### The strain along [111] under uniaxial stress required for a chosen Fermi velocity in Rh (fcc)

The Fermi velocity of Rh (fcc) depends on the strain along [111] under uniaxial stress. We seek the setting that gives 5.830 ×10⁵ m/s, within 0.010 ×10⁵ m/s, using calculations with TM in VASP. Calculations are available only at the following settings: -1.2, 0, +1.2 and +2.4 %.

At 0 %, the initial run gives 6.058 ×10⁵ m/s. The result lies above the target. To learn in which direction to move, we make a second run at +2.4 % and obtain 5.831 ×10⁵ m/s. The result therefore meets the target within the tolerance. In total, two runs were needed.